Determination of the pressure at which Sr2CaWO6 (Fm-3m) attains a prescribed mean nearest-neighbour distance

For Sr2CaWO6 (Fm-3m), the pressure is sought at which the mean nearest-neighbour distance equals 2.1165 Å within a tolerance of 0.0010 Å. The calculations are done with PBEsol in VASP 6.6.1. Runs are possible at 0, 2, 4, 6 and 8 GPa, and at no intermediate or other setting.

A first run is made at 0 GPa. It gives 2.1460 Å.

It is known that pressure usually brings the atoms closer together. As the value so far is too high, the next setting lies on the side this indicates, and the run at 4 GPa gives 2.1305 Å.

Taking the last two runs and assuming a straight line, the target is expected near 7.6 GPa. The nearest possible setting is 8 GPa, and it gives 2.1167 Å.

The target is thus met within the tolerance, and the search concludes after three runs.